Finding the pressure that gives ZnS (zinc blende) a target mean nearest-neighbour distance

At what pressure does ZnS (zinc blende) reach a mean nearest-neighbour distance of 2.2797 Å, to within 0.0040 Å? Calculations with LDA in CP2K 2026.2 can settle this. Only the following settings are available for the runs: 0, 2.5, 5, 7.5 and 10 GPa.

At 0 GPa the result is 2.2989 Å. The value so far is too high. Since pressure usually brings the atoms closer together, the next setting to try is 5 GPa, and that gives 2.2600 Å. The linear estimate through the last two runs is about 2.5 GPa. Running the nearest setting, 2.5 GPa, gives 2.2783 Å. That is within the tolerance, so the search stops here.